This part of the report searches for the strain along [0001] under uniaxial stress that gives ScAlInN3 (P3m1) a minimum optical phonon frequency of 119.4 cm⁻¹, within 0.8 cm⁻¹, based on calculations with PET-OMat-S in UPET. Only the settings 0, +1, +2 and +3 % were available for the runs.

Starting at 0 %, the calculation returns 124.5 cm⁻¹. Run one used an end setting and came out too high. That leaves settings on one side only. Next is +2 %, which gives 114.9 cm⁻¹. The last two runs give a straight line that meets the target at roughly +1.1 %, and the run at the closest available setting, +1 %, gives 119.9 cm⁻¹. That is within the tolerance, so this run concluded the search.